The question in this section is which of 12 crystals that contain manganese has a maximum atomic spin moment of 3.96 μB, to within 0.03 μB. The maximum atomic spin moment was calculated one candidate at a time with HISS in the unnamed code. All structures had first been relaxed with PBEsol, and these relaxed structures were then used for the calculations.

The following table shows the density of states near the Fermi level of each candidate, which was obtained in earlier calculations.

```
candidate   structure  DOS within 0.2 eV of the Fermi level (states/eV per atom)
Mn3Si        P6_3/mmc                                                      0.328
MnNi3      Cu3Au type                                                      0.223
MnAl           P4/mmm                                                      0.369
MnInPd2       Heusler                                                      0.299
Mn3Ge        P6_3/mmc                                                      0.354
MnNiSi       P6_3/mmc                                                      0.204
MnNiSn       P6_3/mmc                                                      0.223
MnCoGe       P6_3/mmc                                                      0.214
Mn3Sn        P6_3/mmc                                                      0.390
MnNiGe       P6_3/mmc                                                      0.224
MnGe2          I4/mcm                                                      0.318
MnGaNi       P6_3/mmc                                                      0.241
```

Among crystals that contain manganese, previous results show that the maximum atomic spin moment is mostly smaller where the density of states near the Fermi level is higher, so the choice was guided by the density of states near the Fermi level. The search started with Mn3Sn, giving a maximum atomic spin moment of 3.78 μB. As this is too low, a crystal with a lower density of states near the Fermi level was needed, and MnAl, at 0.369 states/eV per atom, gives 3.68 μB. MnAl gives a result further from the target, which goes against the rule of thumb and shows that the density of states near the Fermi level is not all that counts. The search continues below. Since the result is too low, I moved to MnGe2, whose density of states near the Fermi level is lower at 0.318 states/eV per atom, and this gives 3.17 μB. Contrary to the rule of thumb, MnGe2 is further from the target, so other factors besides the density of states near the Fermi level must play a part. The search continues. Since the result is too low, I moved to MnCoGe, whose density of states near the Fermi level is lower at 0.214 states/eV per atom, and this gives 3.89 μB. Based on a straight line through the last two results, the density of states near the Fermi level needed is about 0.204 states/eV per atom. The closest remaining candidate is MnNiSi (0.204 states/eV per atom), giving 3.96 μB. This is within the tolerance, so this crystal is the one that was being looked for.